### Maximum zone-centre phonon frequency without LO shift as the selection criterion among crystals of four elements

Among 14 crystals of four elements, one with a maximum zone-centre phonon frequency without LO shift of 569.32 cm⁻¹, within 20.00 cm⁻¹, was sought. Candidates were calculated one after another with PET-OMat-S in UPET. The volume per atom of each candidate was known from earlier calculations and is listed below.

```
candidate   structure  volume per atom (Å³)
Y2MgNiAu         Cmmm                 22.09
Lu2FeRuSi2      P-4m2                 17.71
CdHgTeSe         Pmm2                 33.46
GaIn2Sb2As     Pmn2_1                 31.89
ZrHfNb3N5        Imm2                 11.39
KNaH2S2            Pm                 21.63
CoPdSiGe         P2_1                 13.82
CsRbSnBr6       F-43m                 38.57
CaZrSi2Pb2       Imm2                 25.74
HfTi2MnO6          R3                 11.49
Cd3HgSe2S2       Pmm2                 28.19
HfTaNbN3       P2_1/m                 11.24
Na4Mg2CS2      P4/mmm                 20.75
ZrHf2NbO8        Pmm2                 11.22
```

Earlier data on crystals of four elements linked a larger volume per atom with a lower maximum zone-centre phonon frequency without LO shift in most cases. This relation, limited to crystals of four elements, directed the search.

Candidate 1, CdHgTeSe, gave a maximum zone-centre phonon frequency without LO shift of 155.76 cm⁻¹. Below target, so the search moved to a smaller volume per atom: Cd3HgSe2S2 (28.19 Å³) gave 259.36 cm⁻¹. From the last two points, a straight line gave about 12.42 Å³ for the volume per atom at the target. HfTi2MnO6, with 11.49 Å³, was nearest among those left and gave 562.35 cm⁻¹. This crystal met the target, so the search stopped here.